The question here is at which share of Ge replaced by Sn the formation energy of La2Zn6Ge3 (P-62m) reaches -0.48 eV/atom, within 0.01 eV/atom, and calculations with r2SCAN in VASP 6.6.1 are used to answer it. Only the settings 0, 33.3, 66.7 and 100 % are open to calculation, which means that the value in question has to be located within this fixed set.

The search opens with a run at 100 %, which gives -0.41 eV/atom.

The search began at an end of the available settings, where the result proved too high. With every remaining option on the opposite side, the natural next step was 33.3 %, and it produced -0.47 eV/atom.

The value is within the tolerance, so the search stops at this point.